Screening of crystals that contain selenium by minimum direct gap

Among 11 crystals that contain selenium, one with a minimum direct gap of 1.22 eV, within 0.07 eV, was sought. Each candidate was calculated in turn with HSE06+D3 in VASP.

Values of the mean nearest-neighbour distance from earlier calculations are given below for all candidates.

| candidate | structure | mean nearest-neighbour distance (Å) |
|---|---|---|
| MgPSe3 | R-3 | 2.29 |
| Hf2Sn2SeS7 | P3m1 | 2.56 |
| BiSe2 | C2/m | 2.59 |
| Sb2Se3 | Pnma | 2.62 |
| InSe | R3m | 2.64 |
| SiSe2 | CdI2 type | 2.44 |
| Al2TeSe | P-6m2 | 2.54 |
| In2TeSe | P-3m1 | 2.74 |
| Al2TeSe | P3m1 | 2.54 |
| GaSe | R-3m | 2.45 |
| Al2SeS | Cm | 2.35 |

The candidates were ordered using earlier results for crystals that contain selenium: in those, a larger mean nearest-neighbour distance mostly meant a smaller minimum direct gap.

The search began with BiSe2, which gave 1.37 eV.

The result was too high. Next came Sb2Se3, with a larger mean nearest-neighbour distance of 2.62 Å, which gave 1.46 eV.

With Sb2Se3, the result moved away from the target despite its mean nearest-neighbour distance. The rule of thumb did not hold here, and the search went on. Since the value exceeded the target, InSe, with its larger mean nearest-neighbour distance of 2.64 Å, was taken next, giving 1.22 eV.

This was the crystal that was sought, and the search stopped after three runs.